This section looks for the pressure at which TiSe2 (CdI2 type) has a mean nearest-neighbour distance of 2.526 Å. A deviation of 0.002 Å is allowed. The calculations use r2SCAN+D3(BJ) in VASP. The set of possible settings is 0, 1.5, 3 and 6 GPa, and no others can be run.

The search begins at 0 GPa. Here the result is 2.546 Å. So far the result is too high. Since pressure usually brings the atoms closer together, the next setting should be 1.5 GPa. The run with 1.5 GPa gives 2.536 Å.

I drew a straight line through the last two results. It meets the target at about 3.0 GPa. The nearest setting is 3 GPa, which gives 2.527 Å. This result is within the tolerance of the target. The search ends here.